We seek the biaxial strain in the (001) plane at which the volume per atom of Ta3NbO10 (Pm) reaches 13.512 Å³ within 0.020 Å³, using calculations with PET-OMAD-S in UPET. The accessible settings are limited to -3.6, -2.4, -1.2 and 0 %.

We start at 0 %, which gives 13.775 Å³. The value so far is too high. Since stretching a crystal usually gives it more volume, the next setting is -1.2 %, which gives 13.637 Å³. A linear estimate from the last two runs puts the target at about -2.3 %. The nearest setting available is -2.4 %, which gives 13.500 Å³. This lies within tolerance, so the search stops after three runs.